One candidate at a time, the band gap of 10 crystals of space group R3m is calculated with optB88-vdW in SIESTA until one lies within 0.100 eV of 2.163 eV. Already known for all candidates, the mean atomic mass is listed below.

| candidate | mean atomic mass (u) |
|---|---|
| LiLaH2F2 | 31.0 |
| Mg5Se2S3 | 37.6 |
| LiYH2F2 | 22.6 |
| LiScH2F2 | 15.3 |
| In5As3P2 | 86.1 |
| AlNiRhIr | 95.2 |
| Sc4Ge2Te5Se3 | 85.7 |
| AlIn4As5 | 86.1 |
| GeSb2Se4 | 90.3 |
| Mg4CdSe2S3 | 46.4 |

For crystals of space group R3m, earlier results point to a link: a higher mean atomic mass usually comes with a smaller band gap. The search uses this as a guide. The search opens with In5As3P2, which gives 0.000 eV. With the result too low, Mg5Se2S3 is chosen for its lower mean atomic mass of 37.6 u. It yields 2.824 eV. The last two results, joined by a straight line, point to a mean atomic mass near 49.0 u. Next is Mg4CdSe2S3, whose mean atomic mass of 46.4 u is closest, and it gives 2.176 eV. Thus the crystal being looked for is found after three runs.